Crystals that contain iodine: screening for a target Young's modulus

This report follows a search among 12 crystals that contain iodine. The target is a Young's modulus of 11 GPa within 1 GPa, and we calculate each candidate with r2SCAN in VASP 6.6.1. The table shows the volume per atom of every candidate, taken from earlier calculations.

| candidate | structure | volume per atom (Å³) |
|---|---|---|
| CsGeI3 | cubic perovskite | 41.7 |
| TlI | CsCl type | 38.2 |
| AgI | rock salt | 28.7 |
| Rb2WI6 | Fm-3m | 40.9 |
| CsI | rock salt | 59.1 |
| RbIO3 | R3m | 18.6 |
| KI | rock salt | 44.6 |
| InI | CsCl type | 37.5 |
| CsPbI3 | Cmcm | 47.0 |
| SrI2 | fluorite | 43.4 |
| NaI | rock salt | 33.3 |
| CsGeI2Br | P4/mmm | 39.5 |

For crystals that contain iodine, earlier results show that the Young's modulus mostly falls as the volume per atom rises, with a larger volume per atom giving a lower Young's modulus. This steers the search.

The first candidate is CsPbI3, and its Young's modulus comes out at 17 GPa. We are above the target and move to a larger volume per atom: CsI, at 59.1 Å³, yields 11 GPa. The result identifies this crystal as the one sought, which completes the search.